**Finding a given ionisation energy within films that contain oxygen**

Among 14 films that contain oxygen, one with an ionisation energy of 6.8 eV, within 0.2 eV, is sought. Each candidate gets a separate PBEsol calculation in CP2K 2026.2. The geometries used here were relaxed with HSE06 in an earlier step. For each candidate, the band gap from earlier calculations is as follows:

| candidate | crystal structure | film | band gap (eV) |
|---|---|---|---|
| Sc6TeO12(10-11) | R-3 | 11.8 Å | 2.967 |
| TeO2(100) | P2_12_12_1 | 6.4 Å | 2.568 |
| MgGeO3(10-11) | R-3 | 16.4 Å | 2.595 |
| HfO2(100) | P2_1/c | 5.0 Å | 3.706 |
| Sr3SiO(100) | Pnma | 7.1 Å | 0.326 |
| Mg2V2O7(110) | C2/m | 5.0 Å | 2.861 |
| LaTaO4(110) | Cmc2_1 | 7.6 Å | 3.773 |
| Ba2Cu2O3(100) | C2/m | 6.5 Å | 1.607 |
| Ba2Sn3O8(110) | C2/m | 11.4 Å | 1.917 |
| NbGaO4(001) | P2/c | 7.4 Å | 2.591 |
| Ba3MoO6(010) | C2/m | 6.0 Å | 2.635 |
| Ca2Ge3O8(110) | C2/m | 10.3 Å | 3.025 |
| LaNbO4(110) | C2/c | 14.6 Å | 4.013 |
| SrZnO2(010) | Pnma | 6.6 Å | 1.771 |

The choice draws on earlier results for films that contain oxygen: there, a larger band gap usually comes with a higher ionisation energy. First calculated is TeO2(100): 6.4 eV. Too low, so the search moves to a larger band gap and takes Sc6TeO12(10-11) (2.967 eV), which yields 6.2 eV. For Sc6TeO12(10-11), the result moved away from the target. The band gap is only a rough guide, and another candidate comes next. Since the result lies below the target, Ca2Ge3O8(110) comes next, with a larger band gap of 3.025 eV. Its value is 6.7 eV. That matches the target of 6.8 eV, so this is the crystal sought. The search ends after three runs.